We look for a maximum lasting d-shell moment of 3.8 μB, within 0.2 μB, among 11 crystals of space group P4/mmm that contain oxygen. One crystal is calculated at a time. The method is PBEsol+DMFT, and the program is w2dynamics. The input structures had been relaxed with r2SCAN. The DMFT results are for the paramagnetic state at 600 K. Earlier calculations give the maximum instantaneous d-shell moment for every candidate. They are listed here.

| candidate | max. instantaneous moment of a d shell (μB) |
|---|---|
| SrYFe2O5 | 4.2 |
| SrCaRu2O6 | 1.8 |
| Ca2TaFeO6 | 4.6 |
| SrCrO2 | 3.9 |
| LaYTi2O6 | 1.3 |
| MgCuO2 | 1.0 |
| Sr2TaFeO6 | 4.6 |
| Ca2Ni2O5 | 1.3 |
| SrCuO2 | 0.8 |
| BaCuO2 | 0.7 |
| Ba2TaFeO6 | 4.7 |

Earlier results for crystals of space group P4/mmm that contain oxygen show a trend. Those with a larger maximum instantaneous d-shell moment mostly have a larger maximum lasting d-shell moment. This trend guides the choice of candidates.

The first candidate is SrCaRu2O6. Its maximum lasting d-shell moment comes out as 1.1 μB.

The result is below the target. The next candidate should have a larger maximum instantaneous d-shell moment. That is SrYFe2O5, at 4.2 μB, which gives 4.1 μB.

The linear estimate for the maximum instantaneous d-shell moment is about 4.0 μB. Of the remaining crystals, SrCrO2 is closest, at 3.9 μB. The value is 3.8 μB.

This crystal meets the target. No further candidates were checked.